Among 9 crystals of space group Cmmm, one with a minimum direct gap of 0.98 eV, within 0.08 eV, is sought. The minimum direct gap is calculated for one candidate after another with LDA in Quantum ESPRESSO. Prior to these calculations, the structures had been relaxed with PBE. The mean atomic mass of each candidate is already known and is listed below.

```
candidate  mean atomic mass (u)
SnSiO4                    35.13
HfSnO4                    60.20
Ta2O5                     63.13
BaSrZr2O6                 50.34
LiTa2AgO6                 57.27
ZrHfO4                    55.62
ScSbO4                    38.45
Si3PbO8                   34.95
TiSiO4                    23.32
```

It is known from earlier results for crystals of space group Cmmm that the minimum direct gap is mostly larger when the mean atomic mass is higher. The search is directed accordingly.

The first candidate is ZrHfO4, for which a minimum direct gap of 3.48 eV is obtained. Since the target has been exceeded, Si3PbO8 is chosen for its lower mean atomic mass of 34.95 u, and it gives 1.43 eV. Too high a value is obtained, so the search moves to a lower mean atomic mass. For TiSiO4, with 23.32 u, the result is 1.00 eV. The target is met by this crystal, so no further candidates are examined.